The question is at which biaxial strain in the (010) plane the mean nearest-neighbour distance of NbW3Te4S4 (Pm) reaches 2.5321 Å, within 0.0007 Å. Calculations with PBE+D3(BJ) in the unnamed plane-wave code answer it. Runs are available only at -2.4, -1.2, 0, +1.2 and +2.4 %.

Starting at +1.2 %, the calculation gives 2.5408 Å. The last result was too high. The next setting was chosen on the side indicated by a known effect. That effect is that stretching a crystal usually moves its atoms apart. With -1.2 %, the value is 2.5336 Å. The direction was right, and the step was too small. At -2.4 %, further on, the result is 2.5300 Å. The settings -2.4 % and -1.2 % are neighbours. The target of 2.5321 Å lies between their results. Neither result is within the tolerance. The closer one is -1.2 %, with 2.5336 Å. A straight line between the two results reaches the target at about -1.7 %.